### Crystals of space group P-4: selection by band gap

Among 9 crystals of space group P-4, a crystal with a band gap of 0.49 eV ± 0.10 eV is sought. Candidates are calculated one by one with PBEsol in VASP.

Earlier calculations give the following values of the volume per atom for the candidates.

```
candidate       volume per atom (Å³)
MgGeSbAs                      27.590
Na3LiGa4S8                    22.000
Ti3SnSe8                      27.510
Sr3CaTi2Pb2O12                12.996
La3Sc2Al2BiO12                11.820
Ti3SnO8                       24.335
Ti3SnS8                       24.766
Ti3SnTe8                      27.416
AlCuTeS                       22.194
```

For crystals of space group P-4, earlier results indicate that the band gap is mostly smaller when the volume per atom is larger. This is used to select candidates. The first candidate is Ti3SnO8. Its band gap comes out as 3.60 eV. Above target, so the next choice is Ti3SnSe8, with a larger volume per atom of 27.510 Å³. It yields 0.86 eV. Since the result exceeds the target, the search turns to MgGeSbAs, whose volume per atom is larger, at 27.590 Å³. Its result is 0.44 eV. With a deviation from 0.49 eV inside the tolerance, this crystal is the one sought.